### Tuning the density of YRh (CsCl type) by pressure

Target: density of 8.40 g/cm³ for YRh (CsCl type), within 0.03 g/cm³. Setting to vary: pressure. Calculations with PBE in ABINIT. The available settings are 0, 2, 4 and 8 GPa. Nothing in between can be run.

Initial setting 0 GPa. Got 7.87 g/cm³. 2 GPa is next, because pressure raises the density and the value so far is too low. It gives 8.01 g/cm³. A line through the last two points hits the target near 7.6 GPa. Closest option is 8 GPa. Got 8.39 g/cm³. That is within the tolerance. We stop here.

Here are the runs in the order they were done.

| pressure (GPa) | density (g/cm³) |
|---|---|
| 0 | 7.87 |
| 2 | 8.01 |
| 8 | 8.39 |